Thickness of a film with (10-10) faces needed for a target surface energy in AlN (wurtzite)

AlN (wurtzite): vary thickness of a film with (10-10) faces until the surface energy is 2.005 J/m² (tolerance 0.008 J/m²). Calculated with PBE using CP2K. Runs are available only at 5.4, 8.1, 10.9 and 13.6 Å.

At 8.1 Å: 2.143 J/m². Value too high. Probe at 13.6 Å to find the direction: 2.169 J/m².

Wrong way. Try 5.4 Å: 2.006 J/m². This is within the tolerance around the target of 2.005 J/m², so the search ends here after three runs.